Using CP2K 2026.2 with PBE, the effective hole mass was computed candidate by candidate to find which of 10 crystals of four elements comes to 5.7 mₑ within 0.1 mₑ. The geometries used here come from an earlier relaxation with PBEsol. From earlier calculations, the band gap is already known for every candidate. These values are collected below.

```
candidate           band gap (eV)
BaTiAl2O6 (P2_1/m)            1.7
Li2NbSbO6 (R-3)               2.8
Al4InAs3P2 (R3m)              0.8
Ba3ZrHf2O9 (P-3m1)            3.4
Y2TaNbO8 (C2)                 3.6
Y3AlIn2N6 (P3m1)              1.1
BaHg2Si2Se7 (Pc)              1.1
AlIn2SbP2 (Imm2)              0.3
BaSc2Si2O8 (P-3)              4.7
Mg3ScGaO6 (R3m)               2.7
```

Among crystals of four elements, a larger band gap has mostly gone with a larger effective hole mass in earlier results, and the choice of candidates follows this trend. For Y3AlIn2N6, the first candidate, the result is 2.3 mₑ. Since the value is below the target, the next choice is Y2TaNbO8, whose band gap is larger at 3.6 eV. The result is 1.9 mₑ. With Y2TaNbO8, the result departs from the target instead of approaching it, so the band gap cannot be the only factor. Since the value falls short, a candidate with a larger band gap comes next. That is BaSc2Si2O8 (4.7 eV), which gives 5.8 mₑ. This crystal is therefore the one sought, and the search ends here.